### Target density among crystals of space group C2/m that contain selenium

Calculations with PBE in VASP were made, one candidate at a time, to find which of 13 crystals of space group C2/m that contain selenium had a density of 5.108 g/cm³ within 0.100 g/cm³. For all candidates the mean atomic mass was known in advance:

```
candidate  mean atomic mass (u)
PrYSe3                       93
Ti3Se                        56
Sb2Se5                       91
Si4Se3                       50
Ga2SeS3                      52
MnBi4Se7                    120
Mg5Se2                       40
Ge2Sb2Se                     94
Nb2PdSe4                     87
Bi2Se3                      131
NbSnSe4                      88
HfSn3Se8                     97
Mg3Se4                       56
```

Among crystals of space group C2/m that contain selenium, earlier results had shown that the density was mostly higher where the mean atomic mass was higher. The candidates were picked with this in mind.

For PrYSe3, the first candidate, the density came out as 4.180 g/cm³. Being too low, the result pointed to a higher mean atomic mass. MnBi4Se7 (120 u) was calculated next and gave 7.234 g/cm³. Drawing a straight line through the last two results gave a mean atomic mass of about 101 u. HfSn3Se8, at 97 u, was closest among those left and gave 5.288 g/cm³. A linear estimate from the last two results pointed to a mean atomic mass of about 95 u. The nearest remaining candidate was Ge2Sb2Se (94 u), which gave 5.039 g/cm³. This one fell within the tolerance and was taken as the result of the search for 5.108 g/cm³.